Tuning of Fe2CoNi (P2/m) toward a target mean nearest-neighbour distance by means of the biaxial strain in the (100) plane

Calculations with MEAM, performed in LAMMPS 22 Jul 2025, are used to find the biaxial strain in the (100) plane that brings the mean nearest-neighbour distance of Fe2CoNi (P2/m) to 2.432 Å within 0.001 Å. Runs can be carried out at 0, +0.8, +1.6 and +2.4 % and at no other settings.

The initial run is performed at +0.8 % and gives 2.441 Å. With the value too high and the direction of change not yet known, a second setting, 0 %, is tried. This gives 2.442 Å. Since the previous step was in the wrong direction, a run on the other side is made at +2.4 %, yielding 2.425 Å. A linear estimate from the last two runs places the target at about +1.41 %. The calculation is therefore performed at +1.6 %, the closest available setting, and yields 2.433 Å. Since the deviation from 2.432 Å is within the tolerance, this setting was accepted and the search was terminated after four runs.